The question is which of 10 films with (010) faces that contain tin has a work function of 2.5 eV, within 0.1 eV. Candidates were calculated one after another with PBEsol using VASP 6.6.1.

For each candidate, the mean nearest-neighbour distance is known from previous calculations and is shown in the table below.

```
candidate	crystal structure	film	mean nearest-neighbour distance (Å)
SiGeSn2(010)	Fmm2	7.9 Å	2.5939
CaSn(010)	Cmcm	5.7 Å	3.1007
CuAuSn2(010)	Imm2	5.2 Å	2.6396
Na6ZnSn2(010)	C2/m	10.9 Å	2.9160
InPtSn(010)	Pmmn	6.8 Å	2.7215
Ru2SnSeS2(010)	Pc	18.1 Å	2.3448
Ag3SnP7(010)	P2_1/m	5.5 Å	2.2799
Sn2Sb2Te5(010)	Cm	9.3 Å	2.9388
CdAuSn8(010)	C222	17.7 Å	2.8554
Si2GeSnC2(010)	Cm	5.2 Å	1.9822
```

For films with (010) faces that contain tin, earlier results indicate that the work function is mostly smaller where the mean nearest-neighbour distance is larger. This was taken into account when the candidates were chosen. The first candidate is CuAuSn2(010), whose work function was calculated as 4.4 eV. This result is too high, so a candidate with a larger mean nearest-neighbour distance was taken next: Sn2Sb2Te5(010), with a mean nearest-neighbour distance of 2.9388 Å. It gave 4.5 eV. Against the rule of thumb, Sn2Sb2Te5(010) led away from the target. The mean nearest-neighbour distance is thus not the sole factor, and further candidates were considered. As the value exceeded the target, CaSn(010), whose mean nearest-neighbour distance is larger at 3.1007 Å, was calculated next and gave 2.5 eV. With this, the sought crystal was found after three runs in total.